**A crystal with a given maximum zone-centre phonon frequency without LO shift among crystals that contain lead**

Goal: a maximum zone-centre phonon frequency without LO shift of 215.9 cm⁻¹ ± 20.0 cm⁻¹ among 14 crystals that contain lead. Candidates are calculated one by one (MACE-MPA-0, MACE).

Candidates with their known mean atomic mass:

\begin{tabular}{lr}
\hline
candidate & mean atomic mass (u) \\
\hline
CaRuPbO4 (I4mm) & 58.9 \\
Sc2CdPbO6 (P-6m2) & 50.6 \\
CaPbO2 (P-6m2) & 69.8 \\
Ti2SnPbO6 (P4mm) & 51.8 \\
Pb2SO (R-3m) & 115.6 \\
SrSi2PbO6 (P4/mmm) & 44.7 \\
TiPbS4 (Cmmm) & 63.9 \\
TiSnPb2O6 (R3m) & 67.7 \\
ZnPbSeS (P3m1) & 95.9 \\
PtPb (NiAs type) & 201.1 \\
Sc2SnPbO6 (R32) & 51.2 \\
Si4Ge4PbC (Imm2) & 62.2 \\
Pb2SeS (C2/m) & 131.4 \\
Ca2ZrPbO6 (P4/mmm) & 47.5 \\
\hline
\end{tabular}

Guide: for crystals that contain lead, earlier results show a lower maximum zone-centre phonon frequency without LO shift mostly where the mean atomic mass is higher.

The first candidate is TiPbS4, with a maximum zone-centre phonon frequency without LO shift of 314.4 cm⁻¹. Above the target, so a higher mean atomic mass is needed: ZnPbSeS, at 95.9 u, gives 224.4 cm⁻¹. This crystal is therefore the answer, found after two runs.